Selecting a crystal with a target ionisation energy from films with (100) faces

To identify a crystal with an ionisation energy of 6.87 eV (tolerance 0.08 eV) among 10 films with (100) faces, HSE06@PBE calculations were run in GPAW for one candidate at a time. All crystal structures had been relaxed with r2SCAN before these calculations. Previously calculated values of the band gap for the candidates are summarised below.

```
candidate       crystal structure              film  band gap (eV)
ZnSiN2(100)                Pna2_1             5.2 Å          3.573
CaLaAlO4(100)                I4mm             9.3 Å          4.164
ZrO2(100)                P4_2/nmc            10.8 Å          5.414
ZnCd2Se2S(100)              I-4m2             8.4 Å          2.369
AlIn2As3(100)               I-4m2             4.2 Å          2.228
Cd3SeS2(100)                 Imm2             4.2 Å          2.924
YOF(100)                   P4/nmm             3.8 Å          5.628
Ga2Te5(100)                  I4/m            11.8 Å          1.714
SiGe4(100)                   C2/m  17.2 Å, H-capped          1.289
Ga2In3P5(100)                  C2            18.0 Å          1.781
```

Among films with (100) faces, earlier results showed that the ionisation energy was mostly higher where the band gap was larger, and candidates were chosen accordingly.

The initial candidate, CaLaAlO4(100), gave an ionisation energy of 5.56 eV.

The result was too low, so a crystal with a larger band gap was chosen next: YOF(100), with a band gap of 5.628 eV. It gave 6.90 eV.

This value agreed with the target of 6.87 eV within the tolerance, and the crystal was taken as the one sought.